## Search among crystals of space group R3 for a crystal with the wanted longitudinal speed of sound

Aim: find among 11 crystals of space group R3 one whose longitudinal speed of sound is 3.74 km/s, within 0.09 km/s. Candidates are run one by one with MACE-MPA-0 in MACE. From earlier work, the volume per atom of each candidate is as follows.

```
candidate      volume per atom (Å³)
Ru8Si7Ge                     13.352
Y2ScInO6                     13.690
Zr4TeS3O4                    16.261
AlGaIn2Se6                   23.919
Co3PdSi4                     11.531
Hf2FeCuO6                    11.946
BaCo2AsPO8                   13.392
YAl3O6                        9.894
Li4TaNbVBiO12                10.982
KNaTaNbO6                    14.707
Zr2FeCuO6                    12.184
```

Among crystals of space group R3, a larger volume per atom has mostly gone with a lower longitudinal speed of sound in earlier results. The search uses this as a guide.

The first candidate is YAl3O6, and its longitudinal speed of sound comes out as 8.38 km/s. As the result is above the target, the next candidate should have a larger volume per atom. AlGaIn2Se6, at 23.919 Å³, comes out at 3.80 km/s. This is the crystal we were looking for, so the search stops here.